The aim is to find the pressure at which the minimum optical phonon frequency of SnSeS (P3m1) reaches 154 cm⁻¹, within 1 cm⁻¹. This is determined by calculations with PBE+D3(BJ) in VASP 6.6.1. Calculations are available only at the following settings: 0, 1, 2, 3 and 4 GPa.

The search starts at 0 GPa, with a result of 143 cm⁻¹.

The first run used the extreme setting at one end of the available range, and its value was already too low. Only settings on one side of it could therefore raise the value, and the next run used 2 GPa, which gave 151 cm⁻¹.

Linear estimation from the last two runs places the target near 2.8 GPa. The closest available setting, 3 GPa, gives 154 cm⁻¹.

This is within the tolerance, and the search was stopped after three runs.